Using PBEsol in Quantum ESPRESSO, I calculated the defect formation energy for one candidate at a time, to find which of 12 point defects in crystals that contain scandium reaches 6.55 eV within 0.30 eV. Earlier calculations provide the maximum shift of a host atom for all of the candidates, which I list here.

| candidate | crystal structure | defect | max. shift of a host atom (Å) |
|---|---|---|---|
| Y3Sc2GaN6 | P3m1 | Y vacancy (site 3 of 3), cell of 35 atoms | 0.187 |
| LiSc2Co | Heusler | Sc-on-Li antisite, cell of 32 atoms | 0.094 |
| ScAuSi | P-6m2 | Sc vacancy (site 2 of 2), cell of 23 atoms | 0.113 |
| ScV4N5 | P4/mmm | N vacancy (4-fold site), cell of 29 atoms | 0.163 |
| Y2Sc3N5 | C2/m | Sc interstitial, cell of 31 atoms | 1.913 |
| ScGa2InO6 | P-3m1 | Sc-on-Ga antisite, cell of 30 atoms | 0.091 |
| Y3ScIn2N6 | Pmmm | In vacancy, cell of 23 atoms | 0.280 |
| CsScBr2Cl | Cmmm | Cs vacancy, +2.25% biaxial strain in the (110) plane, cell of 29 atoms | 0.071 |
| YScN2 | P3m1 | N vacancy (site 1 of 6), cell of 35 atoms | 0.143 |
| ScN | zinc blende | Li interstitial, cell of 33 atoms | 0.110 |
| ScAuGe | P6_3mc | Sc vacancy, cell of 35 atoms | 0.150 |
| YScAl4N6 | Cm | Al vacancy (site 2 of 2), cell of 35 atoms | 0.325 |

In earlier results for point defects in crystals that contain scandium, the maximum shifts of a host atom and defect formation energies mostly rise together, a larger maximum shift of a host atom going with a higher defect formation energy. I used this when choosing among the candidates. The first candidate was the N vacancy in ScV4N5, for which the defect formation energy came out as 3.34 eV. To bring the value up, the next crystal needed a larger maximum shift of a host atom. I took the Al vacancy in YScAl4N6, with 0.325 Å, and the result was 9.15 eV. From a linear estimate through the last two results, a maximum shift of a host atom of about 0.253 Å would be needed. The nearest candidate left was the In vacancy in Y3ScIn2N6, at 0.280 Å, giving 3.99 eV. I regret that the search ended without finding a crystal that meets the requirement. By the rule that guided it and by the results obtained, the maximum shift of a host atom of the wanted crystal should fall between 0.280 Å and 0.325 Å. No untried candidate lies in that interval. Of all the crystals computed, the In vacancy in Y3ScIn2N6 came closest, with 3.99 eV.